I search 10 crystals of space group P-3m1 that contain sulfur for a formation energy of -1.07 eV/atom, allowing 0.07 eV/atom. One candidate at a time, I compute the formation energy with WC in SIESTA.

Earlier calculations give the mean nearest-neighbour distance of each candidate, as listed below.

| candidate | mean nearest-neighbour distance (Å) |
|---|---|
| Mg3SO2 | 2.261 |
| KTiS2 | 2.628 |
| TiAgS2 | 2.519 |
| LiTiS2 | 2.476 |
| Sn3Te2S | 3.039 |
| Cd2PbSe2S | 2.831 |
| Sr2CaS3 | 2.918 |
| Zn3Te2S | 2.704 |
| Pb3SeS2 | 2.993 |
| CsLi3S2 | 2.503 |

Among crystals of space group P-3m1 that contain sulfur, a larger mean nearest-neighbour distance has mostly gone with a higher formation energy in earlier results, and this guides my choice.

The first candidate is Zn3Te2S. Its formation energy is -0.25 eV/atom.

To bring the value down I need a smaller mean nearest-neighbour distance, so I calculate LiTiS2 (2.476 Å) and find -1.67 eV/atom.

I draw a straight line through the last two results. It meets the target at a mean nearest-neighbour distance near 2.572 Å, so I take TiAgS2, with 2.519 Å, and get -1.06 eV/atom.

With -1.06 eV/atom, TiAgS2 is close enough to -1.07 eV/atom. The search took three runs.